# The pressure required for a chosen lattice parameter c in Ge3Sn3As8 (R-3m)

Our task is to locate the pressure that brings the lattice parameter c of Ge3Sn3As8 (R-3m) to 18.8144 Å, within 0.0100 Å, by means of PBE calculations in the unnamed code. Runs may be carried out at 0, 0.5, 1 and 2 GPa, and at no other settings.

The calculation at 0 GPa, our starting point, gives 18.9646 Å.

We know from physics that pressure usually shortens the lattice parameters. With the present value too high, the appropriate next setting is 1 GPa, and the calculation there gives 18.8124 Å.

This value is close enough to 18.8144 Å, and the search is complete after two runs.

By interpolation between the runs, a value of precisely 18.8144 Å would be expected at about 0.987 GPa.